Which of 12 crystals that contain lead has a band gap of 2.4 eV, to within 0.1 eV? We calculate the band gap with HSE06@PBE in GPAW 26.7.0, one candidate at a time. Before these calculations, the structures were relaxed with a different method, PBE.

Before any calculation, we already know the mean atomic mass of each candidate, as listed below.

```
candidate,structure,mean atomic mass (u)
HfPbO3,P4/mbm,86.7
HfSnPb2O6,P4/mmm,80.8
Sr2ZrPbO6,C2/m,57.0
Rb2PbO3,Cmc2_1,71.0
SrZr2PbO6,I-42m,57.3
Si2SnPbO8,Pmmm,42.5
HfPbS3,Pnma,96.4
Cd5Pb3Te8,Cm,137.8
HfAg2PbSe4,I-4,114.7
SrHf2PbO6,P4mm,74.8
K2PbAs2,Ibam,87.0
Pb3TeSeS,P3m1,143.4
```

We let earlier results for crystals that contain lead guide the choice. In those, a higher mean atomic mass mostly came with a smaller band gap.

First we calculate Pb3TeSeS and find 0.9 eV.

The value lies below the target. Moving to a lower mean atomic mass, we calculate HfAg2PbSe4, whose mean atomic mass is 114.7 u, and get 2.2 eV.

Since we are below the target, we choose a crystal with a lower mean atomic mass. HfPbS3, at 96.4 u, gives 2.4 eV.

This value is within the tolerance, so this crystal is the one we wanted.